I searched for the biaxial strain in the (001) plane at which the Fermi velocity of LuZn (CsCl type) is 5.20 ×10⁵ m/s, give or take 0.02 ×10⁵ m/s, using r2SCAN in GPAW. Keep in mind that the calculations can only be done at -2.4, -1.6, -0.8 and 0 %.

I started at -2.4 %, which gave 5.08 ×10⁵ m/s.

Because the starting run was at the edge of the settings and fell short, the candidates narrowed to one side. Running -1.6 % gave 5.19 ×10⁵ m/s.

That was close enough, so the search ended after two runs.